Here is the question. At which pressure does the lattice parameter c of WO3 (P4/ncc) reach 7.760 Å, within 0.007 Å? We answer it with PBEsol calculations in VASP. There are runs at 0, 2, 4 and 8 GPa. Those are the only settings we can use.

We start at 0 GPa. The result is 7.833 Å. The value came out too high. What we know is that pressure usually shortens the lattice parameters. So 4 GPa is the sensible next step. It gives 7.755 Å. That result falls inside the tolerance. The search ends here, with two runs in total.